For B2PN (Pmm2), which pressure gives a density of 2.32 g/cm³, within 0.01 g/cm³? Each run is a GFN1-xTB calculation in tblite. The set of possible settings is fixed. It consists of 0, 0.5, 1 and 1.5 GPa.

At 0 GPa, the first run gives 2.23 g/cm³. Because pressure raises the density and the current value is too low, the next setting to try is 0.5 GPa. This yields 2.28 g/cm³. Draw a straight line through the last two results. It meets the target at roughly 0.90 GPa. Next run: 1 GPa, giving 2.32 g/cm³. This meets the target: 1 GPa, with 2.32 g/cm³. It took three runs.